Using PBEsol in ABINIT 10.8.3, we look for the biaxial strain in the (111) plane at which Nb (bcc) reaches a volume per atom of 17.435 Å³, allowing 0.010 Å³ either way. The available settings are -2.4, -1.2, 0, +1.2 and +2.4 %, and no others can be run.

At 0 %, the first calculation gives 17.502 Å³. We know that stretching a crystal usually gives it more volume. With the current value too high, that points toward -2.4 %, which comes out at 17.402 Å³.

A straight line through the last two runs reaches the target at about -1.6 %. The nearest available setting is -1.2 %, which gives 17.441 Å³. This is close enough to the target of 17.435 Å³, which ends the search after three runs.